Minimum direct gap as the selection criterion among crystals of space group R-3m

Which of 9 crystals of space group R-3m has a minimum direct gap of 1.674 eV, within 0.200 eV? To answer this, r2SCAN+D4 calculations in VASP 6.6.1 were run for one candidate at a time.

Earlier calculations had already given the mean nearest-neighbour distance for every candidate. These values are shown in the table.

| candidate | mean nearest-neighbour distance (Å) |
|---|---|
| Bi2S3 | 2.7750 |
| NaInSe2 | 2.8244 |
| GaP | 2.2795 |
| Bi2Se3 | 2.8978 |
| KN3 | 1.5928 |
| Sb2Te3 | 3.0346 |
| NaHF2 | 1.4213 |
| Bi2Te3 | 3.1027 |
| Sb2Te2Se | 2.9864 |

Earlier results for crystals of space group R-3m showed that those with a larger mean nearest-neighbour distance mostly had a smaller minimum direct gap. This trend guided the choice of candidates.

The first calculation, for Bi2Te3, returned 0.737 eV. Below target, so the search moved to a smaller mean nearest-neighbour distance: Bi2Se3 (2.8978 Å) gave 0.665 eV. Bi2Se3 did not follow the rule of thumb: its result moved away from the target. Factors besides the mean nearest-neighbour distance played a part, and further candidates were calculated. Since the value fell short of the target, Bi2S3 was chosen for its smaller mean nearest-neighbour distance of 2.7750 Å. Its result was 1.048 eV. The result lay below the target. The next candidate, GaP, had a smaller mean nearest-neighbour distance (2.2795 Å) and gave 1.618 eV. This was the crystal sought, and the search for 1.674 eV ended after four runs.